We looked for a crystal among 13 crystals that contain magnesium whose formation energy is -1.0982 eV/atom, within 0.0900 eV/atom, calculating one candidate at a time using MACE-MPA-0 in MACE.

Below, each candidate is listed with its volume per atom as found in earlier calculations.

```
candidate            volume per atom (Å³)
MgZn4S5 (R3m)                       20.83
Mg3PbS4 (R3m)                       26.00
MgHfCu2S4 (P-3m1)                   20.96
Mg2SiSnAs4 (C2)                     26.11
Na2MgSn (P6_3/mmc)                  27.57
Mg2HgO3 (P-3m1)                     11.32
MgSc2HfO6 (R3)                      11.87
MgSi2SnO6 (C2/c)                    12.11
Mg2SiGeO6 (C2/m)                     8.93
Na2MgSi2O6 (R-3)                    12.45
Mg3ZnO4 (I4/mmm)                     9.77
Y3MgO (Pm-3m)                       22.75
LiMg2In2Ir3 (P-4m2)                 16.42
```

Earlier data on crystals that contain magnesium point the way here. Those with a larger volume per atom mostly show a higher formation energy. The first candidate is Na2MgSn, whose formation energy comes out at -0.2038 eV/atom. Since the value is too high, the next candidate should have a smaller volume per atom. That is Y3MgO, at 22.75 Å³, and it yields -1.2587 eV/atom. The value falls short, which points to a crystal with a larger volume per atom. Next is Mg3PbS4 (26.00 Å³), giving -1.1270 eV/atom. That matches the target of -1.0982 eV/atom, and the search ends with this crystal.